Calculations with non-SCC DFTB in DFTB+ 25.1 are used to find out at which pressure the change in volume per atom of C (diamond) equals -2.811 %, to within 0.100 %. Only the settings 5, 10, 15 and 20 GPa can be computed.

Starting at 10 GPa, the calculation returns -1.948 %.
The value is too high. Since one run alone does not tell which direction lowers it, a second run follows at 5 GPa, giving -1.002 %.
A straight line through the last two runs reaches the target at about 14.6 GPa. The nearest available setting is 15 GPa, which gives -2.846 %.
With this result inside the tolerance, the workflow stops, having used three runs in total.